Aim: find the biaxial strain in the (0001) plane at which SiC (P6_3mc) has a volume per atom of 9.7 Å³, within 0.1 Å³. Calculations with PBEsol in VASP. Runs can be set up at -3.6, -2.4, -1.2 and 0 %. Intermediate settings are not possible.

First run at 0 %: 10.4 Å³.

Value too high at this point. Because stretching a crystal usually gives it more volume, the correction points toward -2.4 %. Run at -2.4 %: 9.9 Å³.

A straight line through the last two runs reaches the target at about -3.4 %. Nearest available setting -3.6 %: 9.7 Å³.

The target was 9.7 Å³, and this result is within tolerance. Done.

Below is a list of each run from first to last.

| strain (%) | volume per atom (Å³) |
|---|---|
| 0 | 10.4 |
| -2.4 | 9.9 |
| -3.6 | 9.7 |